Matching a target Young's modulus within a set of crystals of three elements

In this exercise, we search 12 crystals of three elements for one with a Young's modulus of 41.39 GPa, to within 10.00 GPa. Each candidate is calculated separately with MACE-MPA-0+D3(BJ) in MACE. For each candidate, the formation energy is known from earlier calculations, as shown in the table.

```
candidate         formation energy (eV/atom)
Al4As3P (P-43m)                      −0.4611
Hf3TiO8 (P-43m)                      −3.6335
Zr2Se3S (Cm)                         −1.4282
GaIn3Se4 (Cm)                        −0.5152
Si3Ge3N8 (R3)                        −0.6411
MgZn4Te5 (R3m)                       −0.4587
Sc2ZnO4 (spinel)                     −3.1161
LuYO3 (P3m1)                         −3.8062
ScAl3O6 (R3)                         −3.3424
MgZn4S5 (R3m)                        −0.9882
ScInO3 (R32)                         −2.7620
Ga5InAs6 (P3m1)                      −0.2783
```

Earlier results tell us something useful here: among crystals of three elements, the Young's modulus is mostly lower when the formation energy is higher. The choice of candidates follows this trend.

1. First we calculate Sc2ZnO4 and obtain 188.94 GPa.
2. We need a lower result, which points to a higher formation energy. MgZn4S5, with −0.9882 eV/atom, gives 68.96 GPa.
3. The last two results, joined by a straight line, point to a formation energy of about −0.4992 eV/atom. Among those left, GaIn3Se4 is closest at −0.5152 eV/atom. It gives 39.46 GPa.

This lies within the tolerance of the target, so we have found our crystal.